Finding the share of Pt replaced by Pd that gives SrPt2 (cubic Laves) a chosen lattice parameter a

The aim here is a lattice parameter a of 7.889 Å for SrPt2 (cubic Laves), to within 0.003 Å, by adjusting the share of Pt replaced by Pd. Each trial is a calculation with PET-OMat-S in UPET 0.3.1. It helps to keep in mind that the calculations cover just 0, 25, 50, 75 and 100 %, and nothing beyond these settings.

The first run, at 100 %, gives 7.936 Å. The first run already used a setting at one end of the available range, and its result came out too high. That leaves only settings on one side to try, so the next run uses 75 %. It gives 7.920 Å.

Drawing a straight line through the two most recent results points to about 27 %. We take the closest setting, 25 %, and get 7.889 Å. This result is within the tolerance, which brings the search to an end.

A summary of all these runs, in the order in which they were made, is given in the table.

| share replaced (%) | a (Å) |
|---|---|
| 100 | 7.936 |
| 75 | 7.920 |
| 25 | 7.889 |